Screening crystals of space group P6/mmm for a given elastic constant C13

Among 13 crystals of space group P6/mmm, a crystal with an elastic constant C13 of 94.70 GPa is sought, with a tolerance of 6.00 GPa. Each candidate is calculated in turn, using PBEsol in VASP 6.6.1.

Earlier calculations provide the volume per atom of the candidates. The following table summarises them.

| candidate | volume per atom (Å³) |
|---|---|
| YCo3B2 | 10.5 |
| SrCu5 | 15.4 |
| LaRu3B2 | 13.3 |
| In2Ni3Sb | 16.8 |
| Na2Tl | 27.6 |
| Hf3TiB8 | 9.4 |
| CaPt5 | 17.8 |
| LuCo3B2 | 10.3 |
| ZrB2 | 10.1 |
| La2Al3Ga3Pd4 | 18.1 |
| VB2 | 7.7 |
| CaHg2 | 24.6 |
| NiPd | 14.4 |

Earlier results for crystals of space group P6/mmm show that those with a larger volume per atom mostly have a lower elastic constant C13. This guides the choice of candidates.

The first calculation is for Hf3TiB8. It yields an elastic constant C13 of 128.56 GPa. Since the result lies above the target, a crystal with a larger volume per atom is taken next: NiPd, at 14.4 Å³, which gives 95.81 GPa. The target was 94.70 GPa, and this result lies within the tolerance. This crystal is therefore the one that was sought.